**Search over share of Te replaced by Se for the target ionisation energy of MoTe2 (single layer)**

Target: an ionisation energy of 4.89 eV for MoTe2 (single layer), tolerance 0.03 eV. Variable: share of Te replaced by Se. Calculations: PBE in GPAW with local orbitals. Calculations can be carried out for 0, 33.3, 66.7 and 100 % only, and at no other setting.

The first run, at 0 %, gives 4.80 eV. Result of the first run, made at an extreme setting: too low. This leaves settings on one side only. 66.7 % is run next and gives 5.04 eV. A straight line through the last two runs reaches the target at about 25 %. The nearest available setting is 33.3 %, which gives 4.90 eV. This is within tolerance of the target, and the search ends.